Which of 16 crystals of four elements has a net spin moment per atom of 0.39 μB, within 0.05 μB? I calculate the net spin moment per atom with TPSS in VASP, one candidate at a time. For the structures themselves I relied on a prior relaxation with PBE. For each candidate, the density of states near the Fermi level is known from earlier calculations and is given here.

\begin{tabular}{lrr}
\hline
candidate & structure & DOS within 0.2 eV of the Fermi level (states/eV per atom) \\
\hline
BaRu2PbO6 & Imm2 & 0.30 \\
MnFeNi4Pt2 & Pmm2 & 0.63 \\
Mn2GaAg4Si & R-3m & 0.32 \\
MnFeNiPt & Pmmm & 1.03 \\
TiMnPb2O6 & P4/mmm & 0.13 \\
Mn2FeSiC & P4/mmm & 0.77 \\
Mn6GaInC2 & P4/mmm & 0.70 \\
MnNi4PdPt2 & Pmm2 & 1.20 \\
MnNi4Pt2Ru & Pmm2 & 1.06 \\
LaIrPb2O6 & R-3 & 0.63 \\
NiSnPF & P4/mmm & 1.02 \\
Pr2VCrO6 & P4/mmm & 0.63 \\
Mn5NiGeSn & Amm2 & 0.78 \\
Sr2HfRuO6 & P4/mmm & 0.23 \\
Fe2Ni2PdPt3 & Pmm2 & 0.81 \\
TiVPb2O6 & P4/mmm & 0.20 \\
\hline
\end{tabular}

Earlier results on crystals of four elements link a higher density of states near the Fermi level to a larger net spin moment per atom in most cases, and I rely on that when picking candidates. First I calculate TiMnPb2O6, which gives 0.30 μB. The value falls short of the target, so I move to TiVPb2O6, whose density of states near the Fermi level of 0.20 states/eV per atom is higher. The calculation gives 0.10 μB. The rule of thumb fails for TiVPb2O6: its result lies further from the target. So the density of states near the Fermi level is only part of the picture, and I keep searching. To bring the value up, I go to a crystal with a higher density of states near the Fermi level: Mn2GaAg4Si (0.32 states/eV per atom). It gives 1.03 μB. A linear estimate based on the last two results points to a density of states near the Fermi level of about 0.24 states/eV per atom. With 0.23 states/eV per atom, Sr2HfRuO6 is the closest candidate left. It gives 0.20 μB. Fitting a straight line through the two latest results, I estimate a density of states near the Fermi level of about 0.25 states/eV per atom. No remaining crystal is closer than BaRu2PbO6, with 0.30 states/eV per atom, which gives 0.40 μB. After five runs, BaRu2PbO6 gives 0.40 μB and so meets the target.